We want to find the thickness of a film with (001) faces that brings the density of states at the Fermi level of TaSi2 (I4/mmm) to 0.315 states/eV per atom, give or take 0.010 states/eV per atom, using BLYP in VASP 6.6.1. The geometries used here come from an earlier relaxation with PBEsol. Runs can be done at 4.1, 8.2, 12.3 and 16.3 Å, but not at any setting in between or beyond.

A first calculation at 4.1 Å yields 0.726 states/eV per atom.
The first run used the setting at one end of the range, and its value came out too high. That leaves only settings on one side, so the next run uses 8.2 Å. It gives 0.401 states/eV per atom.
The direction was right, but the step fell short. Continuing to 12.3 Å gives 0.345 states/eV per atom.
That moved in the right direction without getting there, so we go on to 16.3 Å and get 0.316 states/eV per atom.
That is close enough to the target of 0.315 states/eV per atom, so the search ends after four runs.